The biaxial strain in the (0001) plane at which the minimum direct gap of SiSe2 (P3_121) reaches 1.687 eV, within 0.009 eV, is sought by calculations with PBEsol in VASP 6.6.1. Runs are possible only at the following settings: -1, -0.5, 0, +0.5 and +1 %.

The initial calculation is performed at 0 % and yields 1.593 eV. The value lies below the target. To establish the direction, a further run is made at −0.5 %, which gives 1.533 eV.

By linear estimate, the target should be reached at about +0.78 %. The next run is therefore made at +1 %, which gives 1.681 eV. The target of 1.687 eV is thereby met within the tolerance. No further runs are needed.